# Which of the crystals of space group P3m1 reaches the wanted band gap

This workflow searches 16 crystals of space group P3m1 for one whose band gap equals 0.6 eV to within 0.1 eV, calculating candidates one after another with PW91 in Elk. The structures used here were relaxed beforehand with PBEsol, a separate method from the one used for the properties. The mean atomic mass of every candidate is already known and is listed in the table below.

| candidate | mean atomic mass (u) |
|---|---|
| ScAlN2 | 25 |
| GaAlN2 | 31 |
| Ga2SbAs | 84 |
| AlBP2 | 25 |
| AlInP2 | 51 |
| TaNbC | 95 |
| Al3As2P | 44 |
| InAlN2 | 42 |
| Al2SbAs | 63 |
| GaAlSb2 | 85 |
| Hf2TiCN2 | 74 |
| Al3SbAsP | 51 |
| LaAlO3 | 43 |
| Nb2WCN2 | 68 |
| B2SbAs | 55 |
| In3SbAsP | 95 |

The choice is guided by earlier results for crystals of space group P3m1, where the band gap is mostly smaller when the mean atomic mass is higher. For Nb2WCN2, the first crystal calculated, the band gap is 0.0 eV. With the last result too low, B2SbAs is chosen next for its lower mean atomic mass of 55 u. Its calculation gives 0.6 eV. With this value the crystal meets the requirement, and no further candidates need to be calculated.